Sought: the biaxial strain in the (001) plane that gives Si5GeN8 (Pm) a density of 3.560 g/cm³ ± 0.007 g/cm³. Method: PBEsol. Program: VASP 6.6.1. Calculations are available only at 0, +0.75, +1.5 and +2.25 %.

Starting at 0 %, the value obtained is 3.580 g/cm³. It is known that stretching a crystal usually lowers its density. As the value so far is too high, the search continued with +1.5 %. The result was 3.514 g/cm³.

A straight line through the last two runs reaches the target at about +0.45 %. The nearest available setting is +0.75 %, which gives 3.547 g/cm³. Neither 0 % nor +0.75 % gives a result within the tolerance, although the target 3.560 g/cm³ lies between their results and no setting lies between them. The better of the two is +0.75 %, at 3.547 g/cm³. The linear estimate for the target is about +0.45 %.